For LuScO3 (R3m), we look for the strain along [0001] under uniaxial stress that brings the maximum zone-centre phonon frequency without LO shift to 596 cm⁻¹, within 2 cm⁻¹. The runs are done with PBEsol in VASP 6.6.1. Runs can only be done at -1.5, 0, +1.5 and +3 %. Nothing in between is available.

The first run, at 0 %, gives 624 cm⁻¹. With the value too high and no trend from one run, the next calculation at −1.5 % gives 637 cm⁻¹. The linear estimate from the last two runs puts the target near +3.2 %. We run at +3 %, the closest setting, and obtain 595 cm⁻¹. This meets the tolerance, which ends the search after three runs.